This entry determines the biaxial strain in the (10-10) plane at which the band gap of Zr2Hf3O10 (R-3m) reaches 3.052 eV, within 0.020 eV, using LDA calculations in SIESTA 5.4.2. The geometries used here come from an earlier relaxation with PBEsol. Of all possible settings, only 0, +1.5, +3 and +4.5 % are covered by calculations.

Starting at 0 % yields 3.374 eV. Too high a value at the very first setting, which lies at one end of the range, leaves settings on one side only. Of these, +1.5 % is tried next and gives 3.253 eV.

A straight line through the last two runs reaches the target at about +4.0 %. The nearest available setting is +4.5 %, which gives 3.053 eV. With that, the result lies within the tolerance, and the search stops after three runs.